Search over pressure for a target lattice parameter a in ZnS (zinc blende)

We asked at which pressure the lattice parameter a of ZnS (zinc blende) reaches 5.407 Å, to within 0.005 Å, and answered this with Stillinger-Weber calculations in LAMMPS. The setting can take only the values 0, 2, 4 and 6 GPa, and no other values were available for the calculations.

Starting at 6 GPa, we obtain 5.314 Å. At this point the value is too low. It is known that pressure usually shortens the lattice parameters. Following this, we chose 4 GPa, which gives 5.337 Å. This moved toward the target but fell short of it. Going further, to 2 GPa, gives 5.367 Å. A straight line through the last two runs reaches the target at about -0.7 GPa. The nearest available setting is 0 GPa, which gives 5.406 Å. This value is close enough to the target of 5.407 Å, and no further runs are needed.